The goal is a band gap of 1.26 eV for HfSnSe2S2 (P3m1), with a tolerance of 0.01 eV, and the setting we vary is the strain along [11-20] under uniaxial stress. Each run is an HSE06 calculation in VASP. The structures weren't relaxed again. They had been relaxed with r2SCAN+D3(BJ) before. Runs exist for -2.25, -1.5, -0.75 and 0 %. Those are the only settings we can pick from.

At 0 %, the first calculation comes out at 1.39 eV. So the opening run was at the edge of the range, and it gave too high a value. There is no room to go further out, which means every remaining candidate is on one side. We take -0.75 % next and get 1.33 eV. Using a straight line through the two latest runs, we'd expect the target at about -1.63 %. We run the nearest setting, -1.5 %, and get 1.26 eV. Since this is within the tolerance of the target value, there is no need for another run.